### Finding the strain along [010] under uniaxial stress that gives AlIn2AsP2 (Imm2) a target mean nearest-neighbour distance

Using PBE in CP2K, we seek the strain along [010] under uniaxial stress for which the mean nearest-neighbour distance of AlIn2AsP2 (Imm2) comes to 2.4524 Å, allowing a tolerance of 0.0008 Å. Only the settings -3, -2, -1 and 0 % were available for the calculations, and any answer must be drawn from them.

A first calculation at 0 % gives 2.4688 Å. The value so far was too high. Because stretching a crystal usually moves its atoms apart, the next run used -2 %, which gave 2.4582 Å. Drawing a straight line through the last two results places the target near -3.1 %. The run at -3 %, the nearest possible setting, gives 2.4522 Å. The value is therefore acceptable, and the search concludes after three runs in total.

Taken together, the runs form the sequence shown in the table below, from first to last.

| strain (%) | mean nearest-neighbour distance (Å) |
|---|---|
| 0 | 2.4688 |
| -2 | 2.4582 |
| -3 | 2.4522 |